At which biaxial strain in the (110) plane does the density of MgIn (P4/mmm) reach 5.081 g/cm³? A deviation of 0.010 g/cm³ is allowed. The runs use revTPSS in VASP. The settings at which a calculation may be performed are restricted to -2, -1, 0, +1 and +2 %.

The first result is 5.280 g/cm³. It comes from the run at -2 %. So far the result was too high. It is known that stretching a crystal usually lowers its density. That pointed to -1 % as the next setting. The run gave 5.226 g/cm³.

A straight line through the last two runs reaches the target at about +1.7 %. The nearest available setting is +2 %. It gives 5.008 g/cm³. The last two runs give a straight line. That line hits the target at roughly +1.0 %. So the next run is at +1 %. It yields 5.080 g/cm³. This is within the tolerance. The search ends here.